## A survey of crystals that contain antimony in pursuit of a target volume per atom

Which of 13 crystals that contain antimony has a volume per atom of 31.866 Å³, within 0.300 Å³? The volume per atom is calculated with PBEsol+D3(BJ) in SIESTA 5.4.2, one candidate at a time. For each candidate, the mean atomic mass is available in advance, as shown here.

| candidate | mean atomic mass (u) |
|---|---|
| Al5SbAs4 (R3m) | 56 |
| Al3Ga2Sb5 (I-4m2) | 83 |
| Sb2TeSe2 (R-3m) | 106 |
| AlInSbP (Pmm2) | 74 |
| Bi2Sb2Te5Se (P1) | 138 |
| BiSbTe2 (P3m1) | 146 |
| Bi3SbTe6 (Cm) | 151 |
| AlGa6Sb2As5 (Cm) | 76 |
| Al2GaSb2As (P3m1) | 74 |
| Bi3Sb (R3m) | 187 |
| In4SbAs2P (Amm2) | 95 |
| Ga7Sb4P3 (Imm2) | 76 |
| Al7Sb4P3 (Imm2) | 55 |

Earlier results for crystals that contain antimony show that those with a higher mean atomic mass mostly also have a larger volume per atom, and this guides the choice among the candidates.

1. The first candidate is Bi2Sb2Te5Se, whose volume per atom comes out as 30.954 Å³.
2. The result falls short of the target, and the search turns to a higher mean atomic mass. The choice is Bi3SbTe6, at 151 u, which yields 31.965 Å³.

This crystal is therefore the one sought, and the search ends here.